The aim was to find the strain along [001] under uniaxial stress at which MnFe2Ni5Pt4 (P4mm) has a volume per atom of 12.406 Å³, to within 0.010 Å³, using PBEsol calculations in VASP 6.6.1. The available runs are restricted to -3, -1.5, 0, +1.5 and +3 %, and intermediate settings were not computed.

The first run, at 0 %, gives 12.457 Å³. It is known that stretching a crystal usually gives it more volume. As the value so far is too high, the search turned to −1.5 %, where the result was 12.403 Å³. This lies within the tolerance around the target of 12.406 Å³, so the search ends after two runs. An interpolation between the runs puts the point of exactly 12.406 Å³ near −1.42 %.